Using PBEsol in VASP, we look for the share of Hg replaced by Be at which the mean nearest-neighbour distance of HgS (zinc blende) equals 2.210 Å to within 0.010 Å. Keep in mind that calculations are available only at 0, 25, 50, 75 and 100 %, so the answer has to be one of these settings.

The calculation at 0 % comes out at 2.550 Å. Result of the first run, at an extreme setting: too high. Settings on one side are therefore excluded, and 25 % is run next. It gives 2.285 Å. The last step went the right way but not far enough, so we go further, to 50 %. This gives 2.237 Å. Drawing a straight line through the last two results, we expect the target at about 64 %. The nearest setting we can use is 75 %, and it gives 2.185 Å. There is no setting that works. The target of 2.210 Å falls between the results of the neighbouring settings 50 % and 75 %, and neither result is close enough. We take 75 %, the closer of the two, which gives 2.185 Å. Connecting the two results with a straight line, the target is reached at about 63 %.